Finding a crystal with a wanted density among crystals of three elements

Which of these 15 crystals of three elements reaches a density of 3.45 g/cm³, to within 0.20 g/cm³? To find out, we run SevenNet-0 calculations in SevenNet 0.13.0, one crystal after another.

To guide the choice, here is the known mean atomic mass of each candidate.

| candidate | structure | mean atomic mass (u) |
|---|---|---|
| InCu4Pd | F-43m | 79 |
| Si2GeN4 | R3m | 26 |
| TiZnO3 | R3c | 32 |
| HfNbB2 | R-3m | 73 |
| ScTiCo4 | F-43m | 55 |
| CoSiGe | half-Heusler | 53 |
| CrMo5N6 | C2/m | 51 |
| MnPbSe2 | I4_1/amd | 105 |
| CaTi4O8 | R-3m | 28 |
| GeC2O6 | C222 | 21 |
| TiCrN2 | P4/mmm | 32 |
| GaBiO3 | I4/mcm | 65 |
| Mg10AlBi | C2 | 40 |
| MgAu4Sn | F-43m | 155 |
| GaInP2 | R3m | 62 |

Among crystals of three elements, a higher mean atomic mass has mostly gone with a higher density in earlier results, and the search uses this to choose candidates. The first candidate is GaInP2, and its density comes out at 4.33 g/cm³. We need to come down, so we try CrMo5N6, whose mean atomic mass of 51 u is lower. The calculation gives 8.54 g/cm³. The result for CrMo5N6 moved away from the target, against the rule of thumb, so mean atomic mass is clearly not the only thing that matters. We need to come down, so we try GeC2O6, whose mean atomic mass of 21 u is lower. The calculation gives 3.31 g/cm³. This crystal meets the target within the tolerance. The search took three runs in total.